### MoTe2 (single layer): setting the work function with the strain along the line at right angles to a shortest lattice vector under uniaxial stress

We want to find the strain along the line at right angles to a shortest lattice vector under uniaxial stress at which MoTe2 (single layer) has a work function of 4.487 eV, give or take 0.005 eV. To find it, we run PBE calculations in CP2K. The available settings are limited to -2, -1, 0, +1 and +2 %.

We start at +2 % and get 4.471 eV. The first run already used a setting at one end of the range, and its result came out too low. That leaves only the settings on one side, so the next run uses +1 %, which gives 4.484 eV. The result falls within the tolerance, so the search is finished after two runs.